Strain along [1-100] under uniaxial stress that gives WMoSe2S2 (P-6m2) the wanted volume per atom

The workflow varies the strain along [1-100] under uniaxial stress for WMoSe2S2 (P-6m2). It stops when the calculated volume per atom is within 0.030 Å³ of 18.477 Å³. All runs use GFN1-xTB in tblite. The available settings are limited to -2, -1, 0, +1 and +2 %.

At +1 %, the first run gives 18.336 Å³.
The current value is too low. It is known that stretching a crystal usually gives it more volume. The search therefore moves to +2 %, which gives 18.463 Å³.
The target of 18.477 Å³ is reached within the tolerance. The search stops after two runs.